Selecting from crystals that contain phosphorus by Debye temperature

We searched 10 crystals that contain phosphorus for a Debye temperature of 595.3 K within 10.0 K, calculating one candidate at a time with PET-OMAD-S in UPET.

Known values of the mean atomic mass for the candidates:

\begin{tabular}{lr}
\hline
candidate & mean atomic mass (u) \\
\hline
ScCdPS (R3m) & 55.1 \\
In4As3P (I-42m) & 89.4 \\
Al2AsP (P3m1) & 40.0 \\
ScAlGaBP4 (P1) & 34.5 \\
GaBP2 (R3m) & 35.6 \\
MgGeAsP (I2\_12\_12\_1) & 50.7 \\
AlPt5P (P4/mmm) & 147.6 \\
Al4AsPN2 (P-42m) & 30.2 \\
Al2In2SbP3 (Amm2) & 62.3 \\
AlGaIn2AsP3 (Cm) & 61.8 \\
\hline
\end{tabular}

The choice is guided by earlier results for crystals that contain phosphorus: where the mean atomic mass is higher, the Debye temperature is mostly lower. The first candidate is GaBP2, with a Debye temperature of 547.8 K. Too low. Next is Al4AsPN2, with the lower mean atomic mass of 30.2 u, giving 595.4 K. That is within tolerance. This crystal is the one looked for, and the search ends.